# Finding the pressure that gives Li4CuAsF3 (P6/mmm) a set lattice parameter a

At which pressure does the lattice parameter a of Li4CuAsF3 (P6/mmm) come to 4.9968 Å, within 0.0080 Å? We find out with WC in SIESTA. We can run the calculation only at 0, 1.5, 3 and 4.5 GPa.

Run one uses 0 GPa and yields 5.0551 Å.

Physics points the way here: pressure usually shortens the lattice parameters. With the value too high, we pick 3 GPa. The result is 4.9505 Å.

A straight line through the last two runs reaches the target at about 1.7 GPa. The nearest available setting is 1.5 GPa. It gives 5.0000 Å.

That is close enough to 4.9968 Å, and we stop here after three runs.